### Band gap of Li2TaNbO6 (R-3) as a function of biaxial strain in the (0001) plane

The target is a band gap of 4.645 eV for Li2TaNbO6 (R-3), within 0.005 eV. I varied the biaxial strain in the (0001) plane and calculated each setting with HSE06@PBE in GPAW. Before these calculations, the structures were relaxed with PBE. I can only run it at -1, 0, +1 and +2 %.

The first run, at 0 %, gives 4.725 eV. That is too high. One run doesn't show which way to go, so I made a second one at -1 %. It gives 4.752 eV. Wrong direction. At +1 %, on the other side, the result is 4.690 eV. A straight line through the last two runs reaches the target at about +2.5 %. The nearest available setting is +2 %, which gives 4.648 eV. This is close enough to 4.645 eV. The search ends after four runs.